Which of 10 crystals of space group R-3m has a Young's modulus of 45 GPa, within 7 GPa? The candidates were calculated one at a time with SevenNet-l3i5 in SevenNet 0.13.0 to answer this. The table below lists the mean nearest-neighbour distance of each candidate, as known from earlier calculations.

| candidate | mean nearest-neighbour distance (Å) |
|---|---|
| Zr4TiO10 | 2.17 |
| ZrW3C4 | 2.21 |
| LaAgO2 | 2.16 |
| ZrGeN2 | 2.32 |
| Co2Ni2RuSi10 | 2.31 |
| SiGe5N8 | 1.93 |
| CoPdSi2Ge2 | 2.38 |
| In2CO | 2.38 |
| ZrHf | 3.19 |
| Sn2SeS3 | 2.63 |

The choice of candidates was guided by a trend seen earlier for crystals of space group R-3m: where the mean nearest-neighbour distance is larger, the Young's modulus is mostly lower. The first calculation, for ZrGeN2, gives a Young's modulus of 75 GPa. The value is too high, which points to a crystal with a larger mean nearest-neighbour distance, and In2CO, whose mean nearest-neighbour distance is 2.38 Å, yields 92 GPa. Against the expected trend, the result for In2CO lies further from the target, a sign that more than the mean nearest-neighbour distance matters. The search proceeds. Since the result lies above the target, the next candidate has a larger mean nearest-neighbour distance. It is Sn2SeS3, at 2.63 Å, and it gives 45 GPa. After three runs, Sn2SeS3 is found to meet the target of 45 GPa, with 45 GPa.